At which biaxial strain in the (0001) plane does the effective hole mass of Ga5In3Se6S2 (P3m1) reach 0.38 mₑ, within 0.01 mₑ? Calculations with r2SCAN+D3(BJ) in VASP answer this. Calculations can be run at -1, 0, +1 and +2 % and at no other settings.

At 0 %, the first calculation gives 0.35 mₑ. The value is too low. With only one run the direction is unknown, so the next run probes +1 % and gives 0.32 mₑ.

The linear estimate from the last two runs is about -1.0 %. The next run uses the nearest available setting, -1 %, and gives 0.38 mₑ. That is close enough to 0.38 mₑ, and no further runs are made.